**Search for the share of S replaced by Se that sets the formation energy of ZrTiS4 (Cmmm)**

Using PBEsol in VASP 6.6.1, runs at several settings of the share of S replaced by Se are made until the formation energy of ZrTiS4 (Cmmm) lies within 0.010 eV/atom of -1.136 eV/atom. The available settings are limited to 0, 25, 50, 75 and 100 %.

The search begins at 100 %, with a result of -1.081 eV/atom. The value from the first run, at the end of the range, is too high. The search therefore continues on the one remaining side with 50 %, which yields -1.199 eV/atom.

A straight line through the two latest runs meets the target at roughly 77 %. The next run is therefore at 75 %, the nearest available setting, giving -1.141 eV/atom. The target value -1.136 eV/atom is reached within the tolerance, which ends the search.